Find the biaxial strain in the (10-10) plane at which Co4NiSi10 (R-3m) has a volume per atom of 12.65 Å³, within 0.03 Å³. The runs use PBE in VASP 6.6.1. The search is restricted to -4.5, -3, -1.5 and 0 %, since no other settings can be run.

A first run at -4.5 % yields 12.26 Å³.

So far the result is too low, and stretching a crystal usually gives it more volume. This points to -1.5 %, which gives 12.67 Å³. This is within the tolerance, and the search stops here, after two runs.